The question for MgZnSeS (P3m1) is at which biaxial strain in the (0001) plane its minimum direct gap reaches 3.091 eV, within 0.010 eV. We answer it with TASK calculations in GPAW 26.7.0. We did not relax the structures in this step. That had already been done with PBE. The settings available for runs are -1.5, 0, +1.5 and +3 %, and only those.

At 0 %, the first result is 3.302 eV.

Since the result is too high and a single run gives no direction, we add a run at +1.5 %, which gives 3.246 eV.

That moved toward the target but fell short, so we push on to +3 % and get 3.092 eV.

That is inside the tolerance, so the search stops here after three runs.